Using RPBE in GPAW 26.7.0, we look for a crystal with a density of 6.4 g/cm³, within 0.2 g/cm³, among 9 crystals of space group P6_3/mmc. The candidates are calculated one by one.

For every candidate, the mean atomic mass is known in advance. Here are the values:

```
candidate	mean atomic mass (u)
NbC	52.5
SrAuAs	119.8
TiGe	60.2
Li3Sb	35.6
C	12.0
Ge	72.6
Li3P	12.9
TaGe	126.8
MnNiGe	62.1
```

We pick candidates with one trend in mind. In earlier results for crystals of space group P6_3/mmc, a higher mean atomic mass mostly came with a higher density.

For MnNiGe, our first candidate, the calculation gives 7.9 g/cm³.

Since we are above the target, we move to a lower mean atomic mass and try NbC, with a mean atomic mass of 52.5 u. This gives 6.5 g/cm³.

That meets the target of 6.4 g/cm³ within the tolerance, so this is the crystal we wanted.